**Finding the right mean nearest-neighbour distance among crystals that contain copper**

We have 10 crystals that contain copper to choose from. We want one with a mean nearest-neighbour distance of 2.628 Å, give or take 0.020 Å. Each candidate is calculated in turn with r2SCAN in VASP 6.6.1.

For each candidate we already know the mean atomic mass. The table lists it.

| candidate | mean atomic mass (u) |
|---|---|
| CuAgSb2O4 (Pmn2_1) | 60 |
| CuAuPdSn (Pmm2) | 121 |
| InCu3Ag2Sn2 (Pm) | 95 |
| NiCu5Sn2 (Pmm2) | 77 |
| Cu7Ir (P-6m2) | 80 |
| Y2CuAu (Heusler) | 110 |
| MgCu2Ge (Heusler) | 56 |
| CuGePF (P4/mmm) | 47 |
| CuRuMo2 (P4mm) | 89 |
| Al3CuAs2Te2 (P-4m2) | 69 |

Earlier results for crystals that contain copper link the two properties: a higher mean atomic mass mostly comes with a larger mean nearest-neighbour distance. This holds for crystals that contain copper, and we use it to guide the choice.

We start with CuAgSb2O4. The result is 2.031 Å. We are below the target. So we look for a higher mean atomic mass. Y2CuAu, at 110 u, gives 3.059 Å. A linear estimate through the last two points gives a mean atomic mass of about 89 u. Among the remaining crystals, CuRuMo2 is nearest (89 u). We get 2.630 Å. So the search ends here, after three runs. This is the crystal we wanted.